### Dependence of the band gap of GaBP2 (P3m1) on strain along [0001] under uniaxial stress

Calculations with PBE in Quantum ESPRESSO 7.5 were used to find the strain along [0001] under uniaxial stress at which GaBP2 (P3m1) has a band gap of 0.434 eV, within 0.010 eV. Runs can be performed at -2, -1, 0, +1 and +2 %, and at no other setting.

The initial run at 0 % resulted in 0.379 eV. The value was too low, but one run cannot show the direction. We therefore ran a second calculation at -2 % and obtained 0.469 eV. Drawing a straight line through the last two results gives about -1.2 % for the target. The closest setting available, -1 %, gave 0.429 eV. This meets the tolerance. In total, the search required three runs.

The table that follows reports each run in the order of calculation.

\begin{tabular}{lr}
\hline
strain (\%) & band gap (eV) \\
\hline
0 & 0.379 \\
-2 & 0.469 \\
-1 & 0.429 \\
\hline
\end{tabular}